The strain along [100] under uniaxial stress at which MgIn2S4 (spinel) attains a specified volume per atom

For MgIn2S4 (spinel), the question is which strain along [100] under uniaxial stress yields a volume per atom of 22.17 Å³, within 0.01 Å³. The answer is sought through PBEsol calculations performed with GPAW 26.7.0. The runs were restricted to -1, 0, +1 and +2 %, and no other settings can be evaluated.

The search begins at +1 %, which gives 22.24 Å³.

At this stage the result is too high. It is known that stretching a crystal usually gives it more volume. The search therefore moves to 0 %, where the value is 22.17 Å³. This meets the target within the tolerance. The search concludes after two runs.